### Search over strain along [010] under uniaxial stress for a chosen transverse strain of NaLiAs2Se4 (Cm)

For NaLiAs2Se4 (Cm), the strain along [010] under uniaxial stress that gives a transverse strain of 0.467 %, within 0.070 %, is sought with PBEsol calculations in GPAW 26.7.0. Runs can be made at -2, -1, +1 and +2 % and at no other settings.

The first run, at -2 %, gives 0.618 %. So far the result is too high, and a crystal that is stretched in one direction usually shrinks across it. The search therefore moves to +1 %: -0.243 %. The results at -2 % and +1 % bracket the target. At -1 %, between them, the result is 0.279 %. No setting meets the target of 0.467 %. It lies between the results of the neighbouring settings -2 % and -1 %, but neither is within tolerance. The closest is -2 %, at 0.618 %. A straight line between the two results reaches the target at about -1.6 %.

The runs above, in sequence:

| strain (%) | transverse strain (%) |
|---|---|
| -2 | 0.618 |
| 1 | -0.243 |
| -1 | 0.279 |